# Crystals that contain zirconium: selection by formation energy

Question: which of 13 crystals that contain zirconium has a formation energy of −1.0477 eV/atom, within 0.0400 eV/atom? The formation energy is calculated with HSE06 in the unnamed code, one candidate at a time.

Values of the volume per atom from earlier calculations are given for each candidate in the table below.

```
candidate            volume per atom (Å³)
ZrZnN2 (P3m1)                        12.2
Zr3Ti3SiGe2 (P-62m)                  17.8
ZrCdCu2Te4 (Aem2)                    30.9
ZrNb2WN4 (P3m1)                      10.6
Zr5Se4 (I4/m)                        21.9
ZrHfTi2Si4 (Pm)                      15.9
ZrCoO3 (R-3)                         11.6
Zr2Ta2CN (P3m1)                      14.9
ZrPb2 (Cmcm)                         25.1
Zr3Al3Cu2Pt (P-62m)                  17.0
Zr2N (CdI2 type)                     16.3
Zr2Nb2CN3 (P4mm)                     11.4
Zr2TeSe (Amm2)                       21.6
```

For crystals that contain zirconium, earlier results indicate that the formation energy is mostly higher when the volume per atom is larger. This is used to select candidates.

Zr3Al3Cu2Pt is taken first. Result: −0.7231 eV/atom.

Since the result exceeds the target, the search turns to Zr2Ta2CN, whose volume per atom is smaller, at 14.9 Å³. Its result is −0.9317 eV/atom.

A straight line through the previous two results gives a volume per atom of about 13.7 Å³ for the target. Next is ZrZnN2 (12.2 Å³), the nearest remaining, with −1.0239 eV/atom.

This is within the tolerance of the target, so this crystal is the one sought.